The biaxial strain in the (001) plane that gives Al2Se2BrCl (Pmm2) a chosen in-plane stress

At which biaxial strain in the (001) plane does Al2Se2BrCl (Pmm2) have an in-plane stress of 1.737 GPa, to within 0.300 GPa? We address this with PET-MAD-S 1.6+D3(BJ) calculations in UPET 0.3.1. The set of possible settings was limited to -2.4, -1.2, +1.2 and +2.4 %.

The first run, at -1.2 %, gives -1.694 GPa.

The result so far is too low. It is known that more stretching needs more tensile stress. The next run therefore uses +1.2 %. It gives 1.612 GPa. The search stops here. The setting +1.2 % yields 1.612 GPa, meeting the target after two runs.